Matching a desired effective hole mass within crystals of space group Cm

Among 8 crystals of space group Cm, we look for one with an effective hole mass of 0.530 mₑ within 0.030 mₑ. The effective hole mass is calculated for one candidate at a time with PBE in VASP 6.6.1.

For each candidate, the minimum direct gap has been calculated before. These values are summarised in the table that follows.

| candidate | minimum direct gap (eV) |
|---|---|
| Sc3Zn2InO8 | 2.23 |
| Zn5Te3Se2 | 0.86 |
| Y5GaN6 | 1.01 |
| Zn4Cd4Te7S | 0.47 |
| Zn2Cd3TeSe4 | 0.58 |
| Zn5Cd5Se8S2 | 0.64 |
| LuY3O6 | 4.32 |
| Ga5InN6 | 1.09 |

The choice of candidates is guided by earlier results for crystals of space group Cm. In these, the effective hole mass is mostly larger when the minimum direct gap is larger. Starting with Zn4Cd4Te7S, the result is 0.155 mₑ. Since the value is too low, Sc3Zn2InO8 is taken next for its larger minimum direct gap of 2.23 eV. The result is 1.047 mₑ. A straight line through the last two results puts the target at a minimum direct gap of about 1.21 eV. Of the remaining candidates, Ga5InN6 comes nearest, with 1.09 eV. It gives 0.365 mₑ. The search ended without a match after three runs. Based on the results so far and the search rule, the sought crystal should have a minimum direct gap between 1.09 eV and 2.23 eV. None of the untried candidates falls in this range. The closest result was that of Ga5InN6, with 0.365 mₑ.